### Finding the thickness of a film with (001) faces that gives BaCl2 (Pnma) a chosen band gap

In this example, the question is at which thickness of a film with (001) faces the band gap of BaCl2 (Pnma) reaches 4.996 eV, within 0.040 eV. To answer it, we run calculations with PBEsol in Quantum ESPRESSO. You cannot pick any value you like here. Runs are possible at 4.7, 9.4, 14 and 18.7 Å, and at no other settings.

As a first run, we take 9.4 Å. This gives 5.292 eV.

This value is above the target, and one point alone does not show the direction to move. A second run at 18.7 Å gives 5.021 eV.

At 18.7 Å the result of 5.021 eV meets the target, and the search ends after two runs.